Determination of the biaxial strain in the (001) plane that sets the maximum zone-centre phonon frequency without LO shift of GaAs (zinc blende)

This search looks for the biaxial strain in the (001) plane that gives GaAs (zinc blende) a maximum zone-centre phonon frequency without LO shift of 263 cm⁻¹, allowing 1 cm⁻¹. All runs are done in GPAW with PBE. For this search, runs are limited to -2.4, -1.6, -0.8 and 0 %.

At 0 %, the first calculation yields 257 cm⁻¹.

Because the starting setting lies at the edge of the range and its result is too low, the remaining settings all lie on one side. Of these, −0.8 % is run next and yields 260 cm⁻¹.

A straight line through the last two runs reaches the target at about −1.60 %. The nearest available setting is −1.6 %, which gives 264 cm⁻¹.

This meets the target of 263 cm⁻¹ within the tolerance, and the search is complete after three runs.